This search goes through 15 crystals of space group C2/m to find one with a volume per atom of 14.51 Å³, within 0.10 Å³. Candidates are calculated one by one with PBE+U, using SIESTA 5.4.2. The following table shows each candidate with its known mean atomic mass.

```
candidate	mean atomic mass (u)
NaNiO2	28
Mn2P2O7	26
LaAl2Cu3O6	40
VZn2AsO7	34
AlGaCu2O4	36
MnFeS2O8	25
TaNbO5	51
NaAuO2	63
TaSbO5	55
TaPO5	42
ScAlCu2O4	33
Nb2O5	38
YAl2Cu3O6	36
Ca2ZrTiO6	32
V2Mn2O7	29
```

Earlier results for crystals of space group C2/m show that those with a higher mean atomic mass mostly have a larger volume per atom. This rule guides the choice of the next candidate.

The first calculation is for ScAlCu2O4 and gives 11.76 Å³.

Too low. Following the rule of thumb, we pick TaSbO5, with a higher mean atomic mass of 55 u. The result is 14.44 Å³.

The result lies within the tolerance around the target, which makes this crystal the answer to the search.